Screening crystals of space group Cmcm for a given Debye temperature

Among 13 crystals of space group Cmcm, a crystal is sought whose Debye temperature is 270 K ± 20 K. Candidates are calculated one by one with PBEsol in Quantum ESPRESSO.

For each candidate, the mean nearest-neighbour distance is available from earlier calculations. The values are these:

```json
[
  {"candidate": "BaSi", "mean nearest-neighbour distance (Å)": 2.91},
  {"candidate": "ZrPt", "mean nearest-neighbour distance (Å)": 2.75},
  {"candidate": "ScVO4", "mean nearest-neighbour distance (Å)": 1.77},
  {"candidate": "CaSi", "mean nearest-neighbour distance (Å)": 2.74},
  {"candidate": "CsSrCl3", "mean nearest-neighbour distance (Å)": 2.97},
  {"candidate": "VInO4", "mean nearest-neighbour distance (Å)": 1.78},
  {"candidate": "SrSi", "mean nearest-neighbour distance (Å)": 2.84},
  {"candidate": "LiTi2N3", "mean nearest-neighbour distance (Å)": 1.93},
  {"candidate": "HfSi", "mean nearest-neighbour distance (Å)": 2.55},
  {"candidate": "ZrSi", "mean nearest-neighbour distance (Å)": 2.58},
  {"candidate": "BaGe", "mean nearest-neighbour distance (Å)": 3.01},
  {"candidate": "BaPb", "mean nearest-neighbour distance (Å)": 3.37},
  {"candidate": "MgSO4", "mean nearest-neighbour distance (Å)": 1.57}
]
```

For crystals of space group Cmcm, earlier results indicate that the Debye temperature is mostly lower where the mean nearest-neighbour distance is larger. The search uses this as a guide.

The first candidate is BaGe, with a Debye temperature of 192 K. The value is below the target, which calls for a smaller mean nearest-neighbour distance. ZrPt, at 2.75 Å, gives 271 K. The tolerance is met, and this crystal is the one looked for. The search took two runs.